# Transverse speed of sound across crystals of three elements and choice of a crystal with the wanted value

Among 16 crystals of three elements, one with a transverse speed of sound of 2.159 km/s to within 0.200 km/s was sought. Candidates were calculated one at a time with PET-OMat-S in UPET.

Each candidate's mean atomic mass, known before the search, is shown below.

| candidate | mean atomic mass (u) |
|---|---|
| HfMoN2 (P-6) | 75.61 |
| Al2CoCu (I4/mmm) | 44.11 |
| FeCoP (P-62m) | 48.58 |
| MgTiO3 (R3c) | 24.03 |
| Fe3TeO6 (R3) | 39.11 |
| NbVN2 (Imm2) | 42.97 |
| Al3PN2 (Imm2) | 23.32 |
| Ga5BiSb4 (Cm) | 104.46 |
| Al4As3P (R3m) | 45.46 |
| HfAlC2 (P4/mmm) | 57.37 |
| GaBP2 (P3m1) | 35.62 |
| ZrW2Mo (P2/m) | 138.71 |
| GdYBi2 (R-3m) | 166.03 |
| Ta3Nb3W2 (Pmmm) | 148.66 |
| Ba3SrPb4 (Cm) | 166.05 |
| Nb3CN2 (I4/mmm) | 53.12 |

The choice of candidates was guided by earlier results for crystals of three elements, in which those with a higher mean atomic mass mostly show a lower transverse speed of sound.

To begin, Nb3CN2 is taken, giving a transverse speed of sound of 4.230 km/s. The value lies above the target. The search therefore moves to ZrW2Mo, whose mean atomic mass of 138.71 u is higher, and obtains 2.321 km/s. Hence this crystal is the one being looked for, and no further candidates need to be examined.